# Searching crystals of space group P2_1/m for a target effective hole mass

The task is to find which of 11 crystals of space group P2_1/m has an effective hole mass of 0.7 mₑ, within 0.1 mₑ. The effective hole mass is computed with rev-vdW-DF2 in Quantum ESPRESSO 7.5, one candidate at a time.

Previous calculations provide the minimum direct gap for every candidate:

```
candidate,minimum direct gap (eV)
Ge4Te2SeS,0.5
HfS3,1.2
Ge3SnSe4,0.7
Tl4O3,0.9
WMoO6,2.0
Mo2SeS3,1.3
PdSeO3,1.4
TlGeF3,3.5
GeSnTeSe,0.5
PbSeO3,2.9
GeBiSbTe4,0.4
```

Earlier results for crystals of space group P2_1/m show that those with a larger minimum direct gap mostly have a larger effective hole mass. We use this to guide the choice of the next candidate.

We start with Ge3SnSe4. It gives 0.2 mₑ. Too low. We move to a crystal with a larger minimum direct gap, namely PdSeO3 (1.4 eV), which gives 2.2 mₑ. According to a straight line through the two most recent results, the target corresponds to a minimum direct gap of about 0.9 eV. The candidate closest to this value is Tl4O3, with 0.9 eV, and it produces 0.6 mₑ. That meets the requirement, and this crystal is the one the search was after. The search took three runs.